We look for the crystal among 13 films that contain gallium whose surface energy is 0.76 J/m², within 0.05 J/m², and calculate the surface energy of one candidate at a time with PET-OMat-S+D3(BJ) in UPET. The following table reports the mean nearest-neighbour distance of each candidate as known from earlier calculations.

```
candidate,crystal structure,film,mean nearest-neighbour distance (Å)
AlGaCu2O4(11-20),P-3m1,4.4 Å,1.8259
NbGaC2(10-10),P6_3mc,14.9 Å,1.9917
GaN(110),zinc blende,9.5 Å,1.9160
Y2AlGaN4(010),Cm,8.7 Å,1.9689
AlGaIn3As5(010),Cm,8.4 Å,2.5171
GaIn2P3(100),I-4m2,8.1 Å,2.4518
GaPO4(100),I-4,10.0 Å,1.5943
GaInP2(100),Pmn2_1,6.0 Å,2.3963
Al4GaSb4As(010),Cm,8.7 Å,2.5787
Al2Ga2InSb5(11-20),R3m,4.4 Å,2.6560
Ga3Sb2As(100),I-4m2,4.2 Å,2.5369
AlGa4As3P2(11-20),R3m,5.9 Å,2.3908
Ga2In3As5(11-20),R3m,6.3 Å,2.5370
```

Earlier results for films that contain gallium show that those with a larger mean nearest-neighbour distance mostly have a lower surface energy, and this guides the choice of the next candidate.

First in line is AlGa4As3P2(11-20), with a calculated surface energy of 0.93 J/m². That is too high, so the next candidate has a larger mean nearest-neighbour distance: AlGaIn3As5(010), at 2.5171 Å. It gives 0.72 J/m². This crystal is the one the search looks for, so the search ends.